Finding the pressure at which Pt3Sn (Cu3Au type) reached a chosen Fermi velocity

For Pt3Sn (Cu3Au type), we looked for the pressure at which the Fermi velocity was 3.095 ×10⁵ m/s, give or take 0.007 ×10⁵ m/s. We ran PBE in GPAW at one setting after another. We restricted ourselves to 0, 2, 4 and 6 GPa, because no calculations could be carried out at any other setting.

The first run, at 4 GPa, gave 3.079 ×10⁵ m/s. Too low. One run did not tell us the direction, so we made a second one at 6 GPa and got 3.113 ×10⁵ m/s. We had run out of settings to try. The two neighbouring settings 4 GPa and 6 GPa bracketed the target of 3.095 ×10⁵ m/s, yet both missed the tolerance. Of the two, 4 GPa came closer, giving 3.079 ×10⁵ m/s. A linear estimate between them put the target at roughly 4.9 GPa.